**A screen of crystals of three elements for a chosen elastic constant C11**

Which of 16 crystals of three elements has an elastic constant C11 of 408.80 GPa, within 20.00 GPa? Candidates were calculated one after another with r2SCAN in the unnamed plane-wave code.

Below, the candidates are listed together with their mean nearest-neighbour distance, taken from earlier calculations.

| candidate | mean nearest-neighbour distance (Å) |
|---|---|
| AgIr2W (P4/mmm) | 2.7121 |
| NaHgP (P6_3mc) | 2.6406 |
| AlGa3O6 (R3) | 1.9014 |
| Fe6Ge2B (P-62m) | 2.2618 |
| MgWN2 (P6_3/mmc) | 2.1298 |
| In4PN3 (P-43m) | 2.2390 |
| VSiC2 (P3m1) | 1.9034 |
| Ta2WN3 (P-6) | 2.0690 |
| Mg5ZnSe6 (P4/mmm) | 2.6994 |
| AlGa3Sb4 (P-4m2) | 2.6590 |
| NaLiTe (P4/nmm) | 2.9173 |
| TaRhRu2 (P4/mmm) | 2.7254 |
| Y3AlN4 (R-3m) | 2.3342 |
| InAg2Au (P-3m1) | 2.8926 |
| Cd3Br4F2 (I4/mmm) | 2.4245 |
| Ti2InGe (P6_3/mmc) | 2.6218 |

In earlier results for crystals of three elements, those with a larger mean nearest-neighbour distance were mostly found to have a lower elastic constant C11, and the candidates were selected accordingly.

1. We began with AlGa3O6, whose elastic constant C11 comes out as 432.22 GPa.
2. Being too high, the value calls for a larger mean nearest-neighbour distance. For VSiC2, with 1.9034 Å, the result is 402.26 GPa.

The search among crystals stopped here, with the sought crystal identified after two runs.